We determine, with PBEsol calculations in VASP, the biaxial strain in the (100) plane that brings the volume per atom of Ga5As3N2 (C2) to 16.891 Å³ within 0.030 Å³. The available settings are limited to -3, -2, -1 and 0 %.

The search begins at 0 %, with a result of 17.269 Å³. Given that stretching a crystal usually gives it more volume and that the present value is too high, the next run uses -2 %. Its result is 16.871 Å³.

At -2 %, with 16.871 Å³, the result lies within the tolerance, and the search ends after two runs. An exact value of 16.891 Å³ corresponds, by interpolation between the runs, to about -1.90 %.